At what pressure does the density of KLaHf2O6 (P4/mmm) reach 8.02 g/cm³, within 0.01 g/cm³? Calculations with PBEsol+D3(BJ)-ATM in the unnamed plane-wave code answer this. No setting other than 0, 1.5, 3 and 6 GPa is open for a run.

The first calculation is done at 0 GPa. It gives 7.77 g/cm³. The value so far is too low. It is known that pressure raises the density. The next setting is therefore 3 GPa. It gives 7.89 g/cm³.

The last two points, joined by a straight line, meet the target at about 6.2 GPa. The closest setting on offer is 6 GPa. There the value is 8.01 g/cm³. This is within the tolerance of the target. The search ends.

The following table collects the runs discussed above, from first to last.

```
pressure (GPa)  density (g/cm³)
0                          7.77
3                          7.89
6                          8.01
```